# A target band gap among crystals that contain nitrogen

A band gap of 3.5 eV, within 0.2 eV, is sought among 12 crystals that contain nitrogen. Candidates are calculated one after another with PBEsol in VASP 6.6.1.

The volume per atom of every candidate is known from earlier calculations. It is listed in the following table.

```
candidate	volume per atom (Å³)
ScAl3N4 (P1)	11.2
BH8C2N (P-1)	8.6
Ga2SbN (P3m1)	18.5
Sc5Al11N16 (P1)	11.5
Ta2N (P3m1)	13.2
Al3InN4 (Pm)	11.6
YN (rock salt)	14.3
VN2 (I4/mcm)	7.4
Nb2BiN (R-3m)	16.5
Ga3InN4 (Cm)	12.3
MgIn2N2 (R-3m)	14.4
H4NF (P6_3mc)	9.9
```

In crystals that contain nitrogen, the volume per atom and the band gap mostly move in opposite directions, as earlier results show. Those with a larger volume per atom thus tend to have a smaller band gap. This guided the search. The first candidate is Al3InN4. Its band gap is 2.1 eV. The result is below the target. So the next candidate has a smaller volume per atom: H4NF, at 9.9 Å³. It gives 6.2 eV. A linear estimate from the last two results gives a volume per atom of about 11.0 Å³. The closest remaining crystal is ScAl3N4, at 11.2 Å³. Its result is 3.4 eV. This crystal is therefore the one sought.